Searching among films with (010) faces for a target electron affinity

Using the unnamed code with r2SCAN, we calculate the electron affinity of one candidate at a time until one of the 8 films with (010) faces comes within 0.080 eV of 4.324 eV. Keep in mind that the structures were not relaxed with the same method: the relaxation was done with PBEsol. The following table gives the band gap for each candidate, as obtained in earlier calculations.

| candidate | crystal structure | film | band gap (eV) |
|---|---|---|---|
| HfTiSe4(010) | Pc | 19.4 Å | 0.45 |
| RbCuBr3(010) | Pbcn | 12.2 Å | 0.56 |
| SrTaNO2(010) | Pmc2_1 | 11.5 Å | 2.26 |
| SbPO4(010) | P2_1/m | 14.6 Å | 4.16 |
| Na2PbO2(010) | P2_12_12_1 | 6.8 Å | 1.70 |
| PdSeS(010) | Pca2_1 | 5.7 Å | 0.98 |
| Ta2O5(010) | Pmmn | 6.5 Å | 2.43 |
| AlGaIn2As4(010) | Cm | 4.2 Å | 1.90 |

Earlier results for films with (010) faces suggest a trend: a larger band gap usually comes with a smaller electron affinity. The choice of candidates follows this trend. Our first calculation is for RbCuBr3(010), with a result of 4.786 eV. Since we are above the target, we move to a larger band gap. The candidate is PdSeS(010) (0.98 eV), and it gives 4.477 eV. The result is above the target, so the next candidate should have a larger band gap. We take Na2PbO2(010), whose band gap is 1.70 eV, and get 2.131 eV. After three runs, the search ends without a match. The results so far, together with the rule that guided the search, place the wanted crystal at a band gap between 0.98 eV and 1.70 eV, but none of the untried candidates falls in that range. The closest result was that of PdSeS(010), at 4.477 eV.